Question: which of 14 crystals that contain tin reaches a maximum zone-centre phonon frequency without LO shift of 794 cm⁻¹, within 30 cm⁻¹? I answer it one calculation at a time, with PET-OMat-S in UPET. The mean nearest-neighbour distance of every candidate is already known from earlier calculations. I list them here.

```
candidate           mean nearest-neighbour distance (Å)
Sn5TeSe2S2 (R-3m)                                2.9985
ZrSnO4 (Cmmm)                                    2.1020
In2Ag3Sn2 (C2/m)                                 2.9691
SnPb2TeS2 (Imm2)                                 2.9673
Ge5Sn2C (R3m)                                    2.3790
VSiSnC (P3m1)                                    2.0860
Li2AgSn (F-43m)                                  2.8538
VSi5SnC5 (Cm)                                    1.9546
SnPb (zinc blende)                               2.9670
Ge5SnN8 (I-4)                                    1.8705
CuAgAuSn (P3m1)                                  2.6361
Si5Sn2 (Imma)                                    2.4465
Sn3TeSeS (Imm2)                                  2.9315
CoSnSb2 (R3m)                                    2.5631
```

Previous results for crystals that contain tin link mean nearest-neighbour distance and maximum zone-centre phonon frequency without LO shift. Those with a larger mean nearest-neighbour distance mostly have a lower maximum zone-centre phonon frequency without LO shift, and I choose on that basis.

First candidate: SnPb2TeS2. Result: 187 cm⁻¹. Below target. The next choice is VSiSnC, with a smaller mean nearest-neighbour distance of 2.0860 Å, giving 803 cm⁻¹. So this is the one, and I stop here.